For Zn2Cd3HgTe6 (P3m1), the pressure is sought that gives a band gap of 0.498 eV to within 0.020 eV. Each setting is evaluated with PBE in GPAW. Calculations are available only at 0, 1.5, 3, 4.5 and 6 GPa, so the question can be answered only for these settings.

For the first run, at 1.5 GPa, the value obtained is 0.405 eV. A second run at 3 GPa serves to find the direction, as the first value is too low. This run yields 0.492 eV. That value is acceptable, and the search is complete.